## Selection of a crystal by mean nearest-neighbour distance from crystals of space group P6_3/mmc

The aim is to find, among 8 crystals of space group P6_3/mmc, one with a mean nearest-neighbour distance of 2.486 Å, within 0.020 Å. Candidates are calculated one after the other with PBE in CP2K 2026.2. The following table gives the mean atomic mass of each candidate, known before the search.

| candidate | mean atomic mass (u) |
|---|---|
| Co2Si | 48.7 |
| NiRuGe | 77.5 |
| BaIn2As2 | 103.4 |
| Zr2SN2 | 48.5 |
| SrIn2As2 | 93.4 |
| BaRuO3 | 57.3 |
| CaIn2As2 | 83.9 |
| Fe2Si | 46.6 |

Previous results on crystals of space group P6_3/mmc indicate that the mean nearest-neighbour distance is mostly larger when the mean atomic mass is higher. This trend directs the search.

1. The search starts with CaIn2As2, which gives 2.807 Å.
2. This is too high, so the next candidate has a lower mean atomic mass: BaRuO3, with 57.3 u. It gives 2.197 Å.
3. Below target, so the next candidate is NiRuGe, with a higher mean atomic mass of 77.5 u. It gives 2.492 Å.

This crystal is the one sought, and the search stops after three runs.